## The share of S replaced by Te that gives HfSnS4 (P2/m) a chosen lattice parameter c

The task is to find a share of S replaced by Te for HfSnS4 (P2/m). At that share of S replaced by Te, the lattice parameter c should be 7.25 Å, within 0.02 Å. Calculations with r2SCAN+D3(BJ) in VASP answer this. The settings at which a calculation may be performed are restricted to 0, 25, 50, 75 and 100 %.

The first result is 6.69 Å. It comes from the run at 25 %. The value is too low. With one run, the direction is open. A second run at 75 % yields 7.20 Å. Progress, but not enough. The next run goes further, to 100 %. The result is 7.28 Å. The search ends without a match. 75 % and 100 % are neighbouring settings. Their results bracket 7.25 Å. Both miss the tolerance. 100 % comes closest, with 7.28 Å. Linear interpolation puts the target at about 91 %.